Task: find which of 14 crystals that contain tungsten has a formation energy of -0.5641 eV/atom, within 0.0400 eV/atom. Formation energy is calculated one candidate at a time with r2SCAN+D3(BJ) in VASP 6.6.1.

The table lists the volume per atom of every candidate, taken from earlier calculations.

\begin{tabular}{lrr}
\hline
candidate & structure & volume per atom (Å³) \\
\hline
Cu2WS4 & I-42m & 20.9 \\
Re2W2SeS7 & Pm & 18.1 \\
NbWSe2S2 & Pm & 20.0 \\
W3SnTe5Se3 & Pm & 25.0 \\
WMoS6 & P4cc & 23.7 \\
WMoS4 & P-6m2 & 17.9 \\
TiWTe2Se2 & P-6m2 & 23.6 \\
TaWS4 & R3m & 18.5 \\
W2MoSe3S3 & Cm & 19.3 \\
Nb2WS6 & P-6m2 & 19.3 \\
Nb2W2Te2SeS5 & Pm & 21.1 \\
VW3Te4S4 & Pm & 22.0 \\
WMoP2I2 & Pmc2\_1 & 22.5 \\
W2As2IBr & Pm & 22.3 \\
\hline
\end{tabular}

In earlier results for crystals that contain tungsten, the volume per atom and the formation energy mostly rise together. A candidate with a larger volume per atom is therefore expected to have a higher formation energy.

Re2W2SeS7 is calculated first and gives -0.6565 eV/atom. W2MoSe3S3 follows, chosen for its larger volume per atom of 19.3 Å³. Result: -0.8229 eV/atom. W2MoSe3S3 shifted the value the wrong way. Volume per atom does not account for everything here. To raise the value, Cu2WS4 (volume per atom 20.9 Å³, so larger) is tried: -0.5682 eV/atom. The result lies within the tolerance, so the search stops at this crystal.